# Identification of a crystal with a given change in volume per atom among tantalum-doped crystals that contain molybdenum

The question considered here is which of 10 tantalum-doped crystals that contain molybdenum has a change in volume per atom of 0.304 %, within 0.040 %. The change in volume per atom is calculated for one candidate at a time with PET-OMAD-S in UPET.

Previous calculations have established the distance to the site's neighbours of all candidates. The values are collected in the table that follows.

| candidate | crystal structure | defect | mean distance to neighbours (Å) |
|---|---|---|---|
| IrMo3 | P4_2/mmc | Ta-doped, −1.2% biaxial strain in the (001) plane, cell of 32 atoms | 2.87 |
| WMo2Si6 | C222 | Ta-doped, cell of 36 atoms | 2.63 |
| Li2ZrMoO6 | R3 | Ta-doped, cell of 40 atoms | 2.00 |
| WMoO6 | P4/nmm | Ta-doped, cell of 32 atoms | 1.93 |
| TiNb3Mo2C3 | P3m1 | Ta-doped, cell of 36 atoms | 2.16 |
| ReMoO6 | P4mm | Ta-doped, cell of 32 atoms | 1.95 |
| LiInMo3O8 | P3m1 | Ta-doped, cell of 26 atoms | 2.03 |
| WMoSi4 | P2 | Ta-doped, cell of 36 atoms | 2.63 |
| NbMoN2 | P-6m2 | Ta-doped, cell of 32 atoms | 2.19 |
| NbMoB4 | P6/mmm | Ta-doped, cell of 24 atoms | 2.41 |

For tantalum-doped crystals that contain molybdenum, previous results indicate that the change in volume per atom is mostly smaller where the distance to the site's neighbours is larger. The choice of the next candidate is based on this trend.

The first candidate is Ta-doped WMo2Si6, for which the change in volume per atom comes out as 0.625 %. A larger distance to the site's neighbours is called for, as the last value was too high. For Ta-doped IrMo3, with a distance to the site's neighbours of 2.87 Å, the calculation gives 0.330 %. This value agrees with the target of 0.304 % within the tolerance, so this crystal is the one sought.